**Crystals of space group F-43m: search by Fermi velocity**

Target: a Fermi velocity of 7.63 ×10⁵ m/s ± 0.30 ×10⁵ m/s, among 11 crystals of space group F-43m. Each Fermi velocity is calculated individually with LDA in Quantum ESPRESSO. Structures come from an earlier relaxation with PBEsol. The table below lists the known mean atomic mass for every candidate.

<table>
<tr><th>candidate</th><th>mean atomic mass (u)</th></tr>
<tr><td>CoCuAgSn</td><td>87.3</td></tr>
<tr><td>CuAgAuSn</td><td>121.8</td></tr>
<tr><td>NiCuAuSn</td><td>109.5</td></tr>
<tr><td>CoNiCuSn</td><td>75.0</td></tr>
<tr><td>NiCuAgSn</td><td>87.2</td></tr>
<tr><td>NbFeCoSi</td><td>58.9</td></tr>
<tr><td>CuAgPdGe</td><td>87.6</td></tr>
<tr><td>CuAgPtSn</td><td>121.3</td></tr>
<tr><td>MnFeCoSn</td><td>72.1</td></tr>
<tr><td>InNiCuSn</td><td>88.9</td></tr>
<tr><td>InCuAgPd</td><td>98.2</td></tr>
</table>

For crystals of space group F-43m, earlier results link a higher mean atomic mass to a higher Fermi velocity in most cases. This trend guides which candidate is tried next.

We start with NbFeCoSi. Its Fermi velocity comes out as 2.25 ×10⁵ m/s. The result is below the target. We move to a higher mean atomic mass and try CuAgPdGe (87.6 u), which gives 7.72 ×10⁵ m/s. This crystal matches the target of 7.63 ×10⁵ m/s, and the search ends after two runs.